The question is which of 17 crystals that contain antimony has a minimum direct gap of 4.414 eV, within 0.200 eV. The minimum direct gap is calculated with HSE06 in VASP, one candidate at a time. The input structures had been relaxed with PBE. Below is the mean atomic mass of each candidate, known before the search.

| candidate | mean atomic mass (u) |
|---|---|
| B3SbP2 (P3m1) | 36.0 |
| Li3SbTe4O12 (P1) | 42.2 |
| ScPtSb (half-Heusler) | 120.6 |
| LaScSb2O6 (R3m) | 52.3 |
| GaSbTeS2 (Imm2) | 76.6 |
| Ga6SbAs4P (R3) | 72.6 |
| TaFeSb (half-Heusler) | 119.5 |
| CoSbS (P2_13) | 70.9 |
| Li3SbO4 (Pmn2_1) | 25.8 |
| Sb2Te2Se (Cm) | 115.5 |
| GaIn3Sb3P (Pmm2) | 101.3 |
| AlIn4Sb5 (I-4) | 109.5 |
| NaLaSbI (P4/mmm) | 102.6 |
| In3SbP2 (Imm2) | 88.0 |
| Al4Sb3As (P-4m2) | 68.5 |
| K2LiSb (Cmcm) | 51.7 |
| NaSbO3 (R-3) | 38.5 |

Among crystals that contain antimony, a higher mean atomic mass usually goes with a smaller minimum direct gap. The search uses this to pick the next candidate.

Candidate one is GaIn3Sb3P. Its calculated minimum direct gap is 0.157 eV. This lies below the target. Next is Li3SbO4, whose mean atomic mass is lower, at 25.8 u. Its result is 4.383 eV. This crystal is the one that was searched for.